### A target maximum zone-centre phonon frequency without LO shift among crystals that contain scandium

We look for a maximum zone-centre phonon frequency without LO shift of 580 cm⁻¹, within 20 cm⁻¹, among 11 crystals that contain scandium. The candidates are calculated one after the other with PET-OMat-S, run in UPET 0.3.1.

The table below gives the mean atomic mass of each candidate, which is known in advance.

| candidate | structure | mean atomic mass (u) |
|---|---|---|
| Y2Sc2InN5 | R-3m | 45 |
| ScAlIn2N4 | R3m | 45 |
| Sc2AlInN4 | Cmmm | 36 |
| MgSc2Tl | Heusler | 80 |
| Sc4Te | P-42_1c | 61 |
| Sc2ZnGa | Heusler | 56 |
| ScAlGa6N8 | C2/m | 38 |
| La2ScInO6 | P4/mmm | 53 |
| Sc3HfCu8 | R3m | 68 |
| ScReC2 | P6_3/mmc | 64 |
| ScGeSbSe4 | Cmme | 79 |

Among crystals that contain scandium, a higher mean atomic mass has mostly gone with a lower maximum zone-centre phonon frequency without LO shift in earlier results. This helps us decide which candidate to try. The first candidate is ScAlGa6N8, which gives 635 cm⁻¹. That is too high, so next we pick a crystal with a higher mean atomic mass: Y2Sc2InN5, at 45 u. It gives 584 cm⁻¹. This is within the tolerance of the target, so this crystal is the one we were looking for.